# Selecting from crystals that contain iron by maximum zone-centre phonon frequency without LO shift

Among 10 crystals that contain iron, one with a maximum zone-centre phonon frequency without LO shift within 10 cm⁻¹ of 230 cm⁻¹ is sought. Calculations with PET-OMat-S in UPET are run for one candidate at a time.

The table below lists the mean nearest-neighbour distance of each candidate, taken from earlier calculations.

| candidate | mean nearest-neighbour distance (Å) |
|---|---|
| FeCuSn2O6 (R3) | 2.043 |
| Fe2NiPdB2 (Fmm2) | 2.188 |
| Fe2NiRh (P4/mmm) | 2.520 |
| Fe4Co3Ni (Im-3m) | 2.461 |
| YFe2 (cubic Laves) | 2.708 |
| Fe2Ni3 (Immm) | 2.489 |
| FeCo2Pd4 (R-3m) | 2.631 |
| Sr2MnFeO6 (Fm-3m) | 2.100 |
| Mn2FeCo (F-43m) | 2.447 |
| Ga2FeS4 (P-42m) | 2.316 |

Among crystals that contain iron, a larger mean nearest-neighbour distance has mostly gone with a lower maximum zone-centre phonon frequency without LO shift in earlier results, and the search uses this as a guide.

First in line is Fe2Ni3, with a maximum zone-centre phonon frequency without LO shift of 270 cm⁻¹.

Since the value is above the target, a candidate with a larger mean nearest-neighbour distance is chosen: FeCo2Pd4, at 2.631 Å. Its result is 239 cm⁻¹.

This crystal is the one that was looked for, found after two runs.